This section determines the biaxial strain in the (0001) plane that brings the volume per atom of VMoN2 (P3m1) to 9.33 Å³, to within 0.01 Å³, using MACE-MPA-0 as implemented in MACE 0.3.16. Calculations are available only at the settings -1.5, -1, -0.5 and 0 %.

The initial run is made at 0 % and gives 9.46 Å³. The value so far is too high. Since stretching a crystal usually gives it more volume, the next run used -0.5 %, which gave 9.39 Å³.

A linear estimate from the last two results places the target near -0.93 %. The closest setting that can be used is -1 %, and it yields 9.33 Å³. That result is within the tolerance, and the search is complete after three runs.